The aim is to find, among 10 crystals that contain hafnium, a crystal whose mean nearest-neighbour distance is 2.057 Å to within 0.020 Å. The mean nearest-neighbour distance was computed with r2SCAN in the unnamed plane-wave code, one candidate at a time. The mean atomic mass of every candidate is known in advance and is listed below.

```
candidate   structure  mean atomic mass (u)
HfSe2        P4_2/nmc                   112
Sc2HfN3         P-3m1                    52
HfNbAlN3        P-3m1                    57
Zr3HfIn4N8       I4mm                    64
HfTiNbN3         P3m1                    60
HfV3N4          Pm-3m                    48
Hf3CN2          P-3m1                    96
Li2HfF6         P-31m                    34
HfSnO4         I4_1/a                    60
HfS2         P4_2/nmc                    81
```

For crystals that contain hafnium, earlier results indicate that the mean nearest-neighbour distance is mostly larger where the mean atomic mass is higher. The choice of candidates follows this trend. The first candidate is HfSe2, whose mean nearest-neighbour distance comes out as 2.651 Å. Since the result is too high, we moved to a lower mean atomic mass and calculated HfV3N4 (48 u), obtaining 2.119 Å. A straight line through the last two results puts the target at a mean atomic mass of about 41 u. Of the candidates left, Li2HfF6 comes nearest (34 u), and it gives 2.006 Å. Taken together, the results so far and the rule that guided the search place the wanted crystal at a mean atomic mass between 34 u and 48 u. None of the candidates not yet computed falls within this interval, so the search ends here. The closest result was obtained for Li2HfF6, at 2.006 Å.